# Matching a target band gap within crystals that contain magnesium

The task is to find, among 10 crystals that contain magnesium, one with a band gap of 0.97 eV ± 0.09 eV. The candidates are calculated one after another with PBE in VASP.

Values of mean nearest-neighbour distance, known from earlier calculations, are as follows for each candidate.

```
candidate	structure	mean nearest-neighbour distance (Å)
Mg3Cu3Sb4	P-43m	2.700
Mg3CdO4	R-3m	2.165
MgCu2O4	I4_1/amd	1.869
MgZrSeC	P3m1	2.216
Mg6SbAs3	Cm	2.696
Mg2Zn2GeO5	R3m	2.014
MgCd3	P-6m2	3.071
Mg2Ni	antifluorite	2.658
MgGa2O4	R3m	1.957
Mg2TiSnO6	P4mm	1.934
```

For crystals that contain magnesium, earlier results suggest that a larger mean nearest-neighbour distance usually comes with a smaller band gap, so the choice follows that trend.

First, Mg3Cu3Sb4 is calculated, with a band gap of 0.00 eV.

The last value is too low. Choosing a smaller mean nearest-neighbour distance leads to MgZrSeC, with a mean nearest-neighbour distance of 2.216 Å, which gives 0.98 eV.

With a result this close to 0.97 eV, this crystal is the one looked for, and the search is complete.